The task is to find the strain along [001] under uniaxial stress at which Al5Ga3As8 (Cm) has a band gap of 0.84 eV, within 0.01 eV. The calculations use PBEsol in VASP 6.6.1. Runs are possible only at 0, +0.75, +1.5 and +2.25 %.

A first calculation at 0 % yields 0.98 eV. The first run used a setting at one end of the range. Its value was too high. Only settings on one side remain. The next run uses +1.5 %. It gives 0.88 eV.

The linear estimate from the last two runs is about +2.10 %. The next run uses the nearest available setting, +2.25 %, and gives 0.82 eV. The results for +1.5 % and +2.25 % lie on either side of 0.84 eV. These are neighbouring settings. Neither falls within the tolerance. The closer result comes from +2.25 %: 0.82 eV. A straight line between them would reach 0.84 eV near +2.00 %.